Which of 10 crystals of four elements has a minimum optical phonon frequency of 49.4 cm⁻¹, within 4.0 cm⁻¹? The minimum optical phonon frequency is calculated with PBEsol in the unnamed plane-wave code, one candidate at a time. The table lists the volume per atom of each candidate, taken from earlier calculations.

\begin{tabular}{lr}
\hline
candidate & volume per atom (Å³) \\
\hline
GaIn5AsP5 (Pmm2) & 24.893 \\
TaAlCoRh (P4mm) & 13.379 \\
Nb2Cr2CN (P4mm) & 11.104 \\
AlGaCO (R3m) & 11.941 \\
Co2NiCuSn4 (C2/m) & 16.922 \\
Ta2W2CN3 (P3m1) & 10.434 \\
Li4MgHg2Ge (R3m) & 17.137 \\
IrRuWMo (Pmmm) & 14.529 \\
InAuPdGe (P3m1) & 19.144 \\
HfTi2TaN4 (I-4m2) & 10.171 \\
\hline
\end{tabular}

Earlier results for crystals of four elements show that those with a larger volume per atom mostly have a lower minimum optical phonon frequency. This guides the choice.

The calculation for TaAlCoRh, the first candidate, yields 131.3 cm⁻¹. The value lies above the target. Next comes GaIn5AsP5, which has a larger volume per atom, namely 24.893 Å³, and gives 42.9 cm⁻¹. Since the value is too low, the search moves to a smaller volume per atom. Li4MgHg2Ge, with 17.137 Å³, gives 47.1 cm⁻¹. The target was 49.4 cm⁻¹. This crystal meets it within the tolerance, so the search stops here.